The aim is to find the strain along [100] under uniaxial stress giving Mn2PBr (Cm) a transverse strain of -0.264 %, accurate to 0.050 %. Each run is a PBE calculation in GPAW. The runs are restricted to -2, -1, +1 and +2 %. No other settings can be used.

We start at -2 %, which gives 0.525 %.

The value so far is too high. Since a crystal that is stretched in one direction usually shrinks across it, the next run moves to +1 %, which gives -0.257 %.

The result lies within the tolerance, which ends the search after two runs.